# Screening crystals of space group Imm2 by mean nearest-neighbour distance

To find a crystal with a mean nearest-neighbour distance of 2.5574 Å (within 0.0300 Å) among 12 crystals of space group Imm2, I ran MS2 calculations in VASP, one candidate after another. We already have the mean atomic mass for all of them, as listed here.

```
candidate    mean atomic mass (u)
Si7GeSn2                    50.66
Si3Ge3Sn4                   77.70
AlGa2Sb2As                  80.81
YScInN3                     48.45
Al3Ga2AsN4                  35.13
MgSiO3                      20.08
Si3GeSn2                    65.72
Al3Ga2Sb4As                 78.24
GeSn2Pb3                   155.27
Al3Ga2AsP4                  41.92
Hg5Te2Se2S                 144.82
Cd5Te2Se2S                 100.73
```

Earlier results for crystals of space group Imm2 show that those with a higher mean atomic mass mostly have a larger mean nearest-neighbour distance, and I used that to guide the choice.

Cd5Te2Se2S was calculated first and gave a mean nearest-neighbour distance of 2.6667 Å. Being above the target, this pointed towards a lower mean atomic mass, so I took Al3Ga2Sb4As next, with a mean atomic mass of 78.24 u, and got 2.6053 Å. Drawing a straight line through the two latest results gives about 60.69 u for the mean atomic mass. Si3GeSn2, at 65.72 u, is the nearest of the remaining crystals, and its result was 2.4756 Å. A linear estimate from the last two points suggests a mean atomic mass of roughly 73.62 u. The closest remaining candidate is Si3Ge3Sn4 at 77.70 u, which gave 2.5444 Å. So this is the crystal in question, and the search ended after four runs.